**Finding the biaxial strain in the (001) plane that gives Cs2InAgCl6 (Fm-3m) a chosen volume per atom**

The goal is the biaxial strain in the (001) plane at which Cs2InAgCl6 (Fm-3m) has a volume per atom of 27.92 Å³, to within 0.08 Å³. Each run uses PET-OMAD-S in UPET 0.3.1. Calculations can be done for 0, +1.5, +3 and +4.5 % and for no other setting.

The first run, at +4.5 %, gives 29.56 Å³. So far the result is too high. We know that stretching a crystal usually gives it more volume. That points to +1.5 %, which gives 28.44 Å³. A linear estimate from the last two points gives about +0.1 %. We run the closest available setting, 0 %, and get 27.96 Å³. The target is 27.92 Å³, and this result lies within the tolerance. We stop here.